### Setting the volume per atom of LaCeMg2 (Heusler) by adjusting the biaxial strain in the (001) plane

The task is to find the biaxial strain in the (001) plane that brings the volume per atom of LaCeMg2 (Heusler) to 28.397 Å³ within 0.020 Å³. I use PBEsol in VASP 6.6.1 for each run. I can only carry out calculations at -1, -0.5, 0, +0.5 and +1 % and at no other setting.

Starting at 0 %, I get 28.504 Å³. The result is too high. I know that stretching a crystal usually gives it more volume, so the next setting is -1 %. It gives 28.313 Å³.

The straight line through the last two runs crosses the target at about -0.56 %. I therefore calculate at -0.5 %, the nearest setting, which yields 28.402 Å³. This is within the tolerance, so the search ends here after three runs.